The question is which biaxial strain in its plane brings the band gap of GaSe (single layer) to 2.9 eV, within 0.1 eV. Runs with PBE0@PBE in GPAW are used to find it. The structures were not relaxed at the level used here. They were relaxed beforehand with r2SCAN. The calculations are available only at the following settings: 0, +0.75, +1.5 and +2.25 %.

The initial setting is 0 %. It gives 3.5 eV. The first run was made at an extreme setting. Its result was too high. This left only the settings on one side as candidates. The next choice was +0.75 %, which gave 3.3 eV.

A linear estimate from the last two results points to about +2.25 %. The run at +2.25 %, the closest available setting, gives 2.9 eV. The target was 2.9 eV, and this result lies within the tolerance. The search therefore ends.